A target shear modulus among crystals that contain nitrogen

This part records a search among 11 crystals that contain nitrogen for a shear modulus of 64.6 GPa, within 3.0 GPa. Each candidate was calculated on its own with PW91 in SIESTA.

Each candidate's formation energy is known from earlier calculations and is given in the following table.

\begin{tabular}{lr}
\hline
candidate & formation energy (eV/atom) \\
\hline
K10IN3 (P-6m2) & -0.012 \\
MgSnN2 (P3m1) & -0.377 \\
Y2InN3 (P-3m1) & -1.308 \\
YAlIn2N4 (Cmmm) & -0.714 \\
YGaN2 (P-4m2) & -1.029 \\
Sc2InN3 (P-3m1) & -1.397 \\
ScInN2 (P4/mmm) & -0.965 \\
Sc2InN3 (I4/mmm) & -1.429 \\
NbMoN2 (P-6m2) & -0.854 \\
ScInN2 (R-3m) & -1.013 \\
Al3P2N (I-4m2) & -0.747 \\
\hline
\end{tabular}

Among crystals that contain nitrogen, the earlier calculations mostly pair a higher formation energy with a lower shear modulus. I applied this rule only to crystals that contain nitrogen when choosing the next candidate. The first candidate was ScInN2 (R-3m). Its shear modulus came out as 103.8 GPa. To bring the value down, I turned to a crystal with a higher formation energy. That was YAlIn2N4, at -0.714 eV/atom, which gave 89.7 GPa. A linear estimate from the last two results points to a formation energy of about -0.182 eV/atom. Among those left, K10IN3 with -0.012 eV/atom comes closest, and its result was 5.3 GPa. A straight line through the last two results puts the target at a formation energy of about -0.505 eV/atom. Of the candidates left, MgSnN2 comes nearest with -0.377 eV/atom, and it gave 54.1 GPa. After four runs, I stopped the search without a match. Judging from the results so far and the rule that guided the search, the wanted crystal should have a formation energy between -0.714 eV/atom and -0.377 eV/atom, but none of the untried candidates lies in that range. The closest result was that of MgSnN2, at 54.1 GPa.